Among 13 crystals of space group I4mm, we look for one with a formation energy of −1.604 eV/atom, to within 0.100 eV/atom. Each candidate is calculated in turn with LDA, using SIESTA. Earlier calculations give the mean nearest-neighbour distance of each candidate, as listed below.

| candidate | mean nearest-neighbour distance (Å) |
|---|---|
| ZnSnO2 | 2.070 |
| In2CuBi2 | 3.007 |
| BiSb3Br4O4 | 2.530 |
| K4Mg4Sb3As | 3.017 |
| Ba4BiSb | 3.511 |
| HfWO5 | 1.857 |
| Rb2TeBrCl5 | 2.784 |
| GaCuTeSe | 2.501 |
| MgCd4Te2S3 | 2.627 |
| InNiAg | 2.628 |
| TaVS5 | 2.199 |
| CaCdCu2Sn4O8 | 2.102 |
| VWO5 | 1.800 |

Among crystals of space group I4mm, a larger mean nearest-neighbour distance has mostly gone with a higher formation energy in earlier results. We use this to decide which candidate to try.

We start with MgCd4Te2S3, which gives −0.636 eV/atom. Since the value is too high, we pick a candidate with a smaller mean nearest-neighbour distance. That is CaCdCu2Sn4O8, at 2.102 Å, which yields −1.468 eV/atom. If we draw a straight line through the last two results, the target falls at a mean nearest-neighbour distance of roughly 2.016 Å. The closest candidate left is ZnSnO2, at 2.070 Å, which yields −1.544 eV/atom. This crystal satisfies the requirement, and we can stop after three runs.